## Adjusting the share of In replaced by Ga to set the density of InTe (I4/mcm)

Using the unnamed code with PBEsol, we search for the share of In replaced by Ga at which the density of InTe (I4/mcm) comes to 6.32 g/cm³ within 0.02 g/cm³. Runs are only possible at the following settings: 0, 25, 50, 75 and 100 %.

Our first run is at 0 % and gives 6.58 g/cm³.

Next came 25 %, which gave 6.52 g/cm³. It was chosen because the first run, made at the outermost setting, had produced a value that was too high, leaving only the settings on one side.

The last step went the right way but not far enough, so we continue to 50 %. It gives 6.40 g/cm³.

A linear estimate from the last two results puts the target near 67 %. We therefore run at 75 %, the closest available setting, and obtain 6.33 g/cm³.

The result falls within the tolerance, which completes the search in four runs.

The runs discussed so far are gathered below, listed in the sequence in which they were done.

```
share replaced (%)  density (g/cm³)
0                              6.58
25                             6.52
50                             6.40
75                             6.33
```